At which biaxial strain in the (010) plane does the in-plane stress of ZnPdO2 (Pmna) come to 2.3 GPa, within 0.3 GPa? This question is answered here with PBE calculations in SIESTA. Only the settings -2, -1, +1 and +2 % were available for the runs.

At +2 %, the first calculation gives 3.2 GPa. It is known that more stretching needs more tensile stress. As the current value was too high, this pointed towards +1 %, and that run returned 1.5 GPa. Neither +1 % nor +2 % meets the tolerance, although the target of 2.3 GPa lies between their results and the two settings are neighbours. The closest result is 1.5 GPa, from +1 %. Drawing a straight line between both results gives about +1.5 % for the target.